This entry searches 10 films with (10-10) faces for a surface energy of 1.050 J/m² within 0.100 J/m², calculating one candidate at a time by PBEsol in VASP 6.6.1.

The mean nearest-neighbour distance of each candidate is known from earlier calculations and is listed below.

| candidate | crystal structure | film | mean nearest-neighbour distance (Å) |
|---|---|---|---|
| YAuO2(10-10) | P6_3/mmc | 15.3 Å | 2.06 |
| Ag(10-10) | hcp | 7.4 Å | 2.81 |
| LiC6(10-10) | P6/mmm | 7.5 Å | 1.49 |
| ZnNiSn2(10-10) | P-3m1 | 14.4 Å | 2.53 |
| Ti3CN2(10-10) | P-3m1 | 10.4 Å | 2.01 |
| SnPb2Te2Se(10-10) | P-3m1 | 3.8 Å | 2.90 |
| PdIr5(10-10) | P-3m1 | 4.7 Å | 2.57 |
| MgS(10-10) | P6_3mc | 6.9 Å | 2.37 |
| ZnCoTe2(10-10) | P-3m1 | 7.3 Å | 2.58 |
| HfTi2CN2(10-10) | P-3m1 | 8.0 Å | 2.02 |

I choose candidates with the help of earlier results for films with (10-10) faces: in these, the mean nearest-neighbour distance and the surface energy mostly move in opposite directions, so a larger mean nearest-neighbour distance points to a lower surface energy.

A first calculation, for SnPb2Te2Se(10-10), gives a surface energy of 0.554 J/m². That is too low, so I turn to a crystal with a smaller mean nearest-neighbour distance: Ag(10-10), whose mean nearest-neighbour distance is 2.81 Å. It gives 1.029 J/m². This crystal fits 1.050 J/m², and it ends the search after two runs.